For Nb2MoO8 (Cmm2), the pressure giving a volume per atom of 13.31 Å³ within 0.03 Å³ is located by calculations with PBEsol in VASP 6.6.1. Calculations are available only at the following settings: 0, 2.5, 5 and 7.5 GPa.

The first run, at 2.5 GPa, gives 13.65 Å³. It is known that pressure lowers the volume per atom. As the value was too high, the search moved to 5 GPa, and the result was 13.47 Å³.

The linear estimate from the last two runs is about 7.2 GPa. The run is made at 7.5 GPa, the nearest available setting, and gives 13.30 Å³. The deviation from the target is within the tolerance. The search therefore ends.